Which biaxial strain in the (001) plane gives Al6Ni2PtRh3 (P4mm) a volume per atom of 13.14 Å³, within 0.01 Å³? Runs with PET-OMat-S in UPET settle it. The available settings are -2.25, -1.5, -0.75 and 0 %, and no others can be run.

At 0 % the result is 13.25 Å³.

The value so far is too high. Since stretching a crystal usually gives it more volume, the next setting is -0.75 %. It gives 13.19 Å³.

By a straight line through the last two points, the target lies at about -1.37 %. -1.5 % is the nearest setting and gives 13.13 Å³.

This meets the target of 13.14 Å³ within the tolerance, and the search ends after three runs.